For KLaZr2O6 (Pmm2), the minimum direct gap should come to 5.47 eV, within 0.01 eV. Calculations with HSE06@PBE in GPAW 26.7.0 determine the pressure needed. The structures used here had first been relaxed with PBEsol. Calculations are available only at the following settings: 0, 2, 4, 6 and 8 GPa.

We start at 4 GPa and obtain 5.40 eV. Since the result is too low and one run cannot tell the direction, a second run follows at 0 GPa. It gives 5.52 eV. From the last two runs, a linear estimate gives about 1.7 GPa. The closest available setting, 2 GPa, yields 5.46 eV. The search is complete, since the result now meets the target of 5.47 eV within the tolerance. It used three runs.